### Locating the biaxial strain in the (0001) plane that sets the strain normal to the plane of WMoN2 (P-3m1)

We searched for the biaxial strain in the (0001) plane at which the strain normal to the plane of WMoN2 (P-3m1) equals 1.19 % to within 0.10 %. All runs used PBE as implemented in VASP. The calculations are limited to -2, -1, +1 and +2 %.

The initial run at +1 % resulted in −0.63 %.

So far the result is too low. It is known that a crystal that is stretched in a plane usually gets thinner across it. The search therefore moves to −1 %. There the value is 0.62 %.

The last two runs define a straight line that meets the target at roughly −1.9 %. The nearest setting we could use was −2 %, and it gave 1.20 %.

This meets the tolerance. In total, the search required three runs.